## Search for the pressure that gives RuO4 (C2/c) a target lattice parameter a

The question is at which pressure the lattice parameter a of RuO4 (C2/c) reaches 8.7741 Å, within 0.0200 Å. Calculations with PET-MAD-S 1.6+D3(BJ) in UPET 0.3.1 answer it. Only the settings 0, 1.5, 3 and 6 GPa are available for runs.

The first run is made at 0 GPa. It gives 9.0803 Å. The current value is too high. It is known that pressure usually shortens the lattice parameters. The next setting is chosen on that basis. The run uses 1.5 GPa. It gives 8.8864 Å. A linear estimate from the last two runs gives about 2.4 GPa. The closest setting available is 3 GPa. The run there gives 8.7610 Å. This value is within the tolerance around the target of 8.7741 Å. The search is complete after three runs.